WO3 (P2_1/c): setting the band gap by means of the biaxial strain in the (001) plane

To determine the biaxial strain in the (001) plane at which WO3 (P2_1/c) attains a band gap of 1.48 eV, within 0.01 eV, a series of PBE calculations was carried out in VASP. Before the calculations, the structures were relaxed with PBEsol. Calculations are available only at -0.75, 0, +0.75 and +1.5 %, so the search is confined to these settings.

At 0 %, the initial run yields 1.68 eV.

This is too high, and a single run does not show in which direction to move, so a second calculation is made at -0.75 %. It gives 1.80 eV.

A linear estimate based on the two most recent runs places the target near +1.25 %, so the next calculation is made at +1.5 %, the closest available setting. It yields 1.46 eV.

With the target enclosed by the runs at 0 % and +1.5 %, the search continues at +0.75 %, where the value is 1.48 eV.

That result falls within the tolerance, which brought the search to an end.